Which of 10 nitrogen interstitials has a defect formation energy of 4.7 eV, within 0.2 eV? We calculate the defect formation energy one candidate at a time with PBEsol in the unnamed code.

Earlier calculations provide the following maximum shifts of a host atom for the candidates.

```
candidate  crystal structure                                                                   defect  max. shift of a host atom (Å)
Cu3Ge               P6_3/mmc                                         N interstitial, cell of 25 atoms                          0.400
Nb4C3                   R-3m                                         N interstitial, cell of 29 atoms                          0.032
ZrTiSi2               Pmn2_1                                         N interstitial, cell of 33 atoms                          0.152
Zr2CN                   Pmmm  N interstitial, +3% biaxial strain in the (100) plane, cell of 33 atoms                          0.582
Ir3SnO8                 P2/m                                         N interstitial, cell of 25 atoms                          0.730
Mo                       bcc                                         N interstitial, cell of 33 atoms                          0.360
Al2GaInN4              P-42m                                         N interstitial, cell of 65 atoms                          0.759
Ru6WMo                 P-6m2                                         N interstitial, cell of 25 atoms                          0.130
Fe7Pt                  Im-3m                                         N interstitial, cell of 33 atoms                          0.315
HC2N3                 Cmc2_1                                         N interstitial, cell of 49 atoms                          0.807
```

In earlier results for nitrogen interstitials, candidates with a larger maximum shift of a host atom were mostly those with a higher defect formation energy. This informs which one we try next.

The N interstitial in Mo comes first, and its defect formation energy is 0.4 eV. Since the value falls short, we try the N interstitial in Al2GaInN4, whose maximum shift of a host atom is larger at 0.759 Å. It gives 3.7 eV. The value is too low, and the N interstitial in HC2N3, having a larger maximum shift of a host atom of 0.807 Å, is therefore examined. It gives 6.9 eV. After three runs, the search ends without a match. The results so far, together with the rule guiding the search, place the wanted maximum shift of a host atom between 0.759 Å and 0.807 Å, but none of the untried candidates falls in that range. The closest result was that of the N interstitial in Al2GaInN4, at 3.7 eV.